## Choosing the share of Ga replaced by In for a set film height in GaSe (single layer)

This search looks for the share of Ga replaced by In that gives GaSe (single layer) a film height of 5.234 Å ± 0.030 Å. The runs are made with PET-OMAD-S in UPET. The available settings are limited to 0, 33.3, 66.7, 83.3 and 100 %.

The first run is at 100 % and gives 5.846 Å. The first run used a setting at one end of the range. Its value was too high. Only settings on one side remain. The next run uses 66.7 %. It gives 5.572 Å. A linear estimate from the last two runs puts the target at about 26 %. The closest setting on offer is 33.3 %. It gives 5.404 Å. The result is still short of the target, though it moved the right way. The next run, at 0 %, gives 5.254 Å. This matches the target of 5.234 Å within the tolerance. The search stops here.

The table lists each run described above, in order.

```
share replaced (%),height (Å)
100,5.846
66.7,5.572
33.3,5.404
0,5.254
```